### A crystal with a set shear modulus among crystals that contain niobium

The task is to find a crystal with a shear modulus of 94.30 GPa, within 6.00 GPa, among 13 crystals that contain niobium. Calculations run one by one with PET-MAD-S 1.6 in UPET.

For each candidate, the volume per atom is already known from earlier calculations. The values are:

| candidate | structure | volume per atom (Å³) |
|---|---|---|
| HfTiNbN3 | P3m1 | 10.699 |
| MgNb6In | P-4m2 | 18.738 |
| NbMoN2 | P-31m | 10.422 |
| NbW3C2N2 | Pmm2 | 10.527 |
| HfNbC2 | P4/mmm | 11.754 |
| ZrNbRuC | P-6m2 | 14.688 |
| Ta4NbC5 | R-3m | 11.144 |
| HfNbCN | P3m1 | 11.435 |
| TiNbSi4 | Amm2 | 14.389 |
| HfNbSi4 | Amm2 | 15.425 |
| Hf2NbMo2C5 | I4/mmm | 11.289 |
| Nb5MoAs3C3 | P3m1 | 14.086 |
| NbAl5 | P-3m1 | 16.428 |

Earlier results for crystals that contain niobium show a trend. Those with a larger volume per atom mostly have a lower shear modulus. This guides the choice of the next candidate.

Hf2NbMo2C5 is calculated first. It gives 135.03 GPa.

Too high. So the next pick has a larger volume per atom. Nb5MoAs3C3, with 14.086 Å³, gives 94.57 GPa.

This crystal fits. The search is complete after two runs.